The question is which of 8 crystals that contain gallium has a band gap of 1.38 eV, within 0.09 eV. I calculate the band gap with AM05 in Elk, one candidate at a time. All structures used here had already been relaxed with PBEsol. I start from the mean atomic mass, which is available for all candidates:

| candidate | structure | mean atomic mass (u) |
|---|---|---|
| LiGa | Fd-3m | 38 |
| GaAlN2 | P3m1 | 31 |
| ScGaN2 | P3m1 | 36 |
| ScGaPd2 | Heusler | 82 |
| LaGa3 | Cu3Au type | 87 |
| Y3GaN4 | Cmmm | 49 |
| GaP | wurtzite | 50 |
| YScGaN3 | P3m1 | 41 |

Earlier results for crystals that contain gallium show that those with a higher mean atomic mass mostly have a smaller band gap. This relation guides the choice among the candidates.

The first calculation, for ScGaN2, gives a band gap of 2.23 eV. Above the target, so next comes GaP, whose mean atomic mass is higher at 50 u. It gives 1.35 eV. This is the crystal I was looking for, so the search ends here.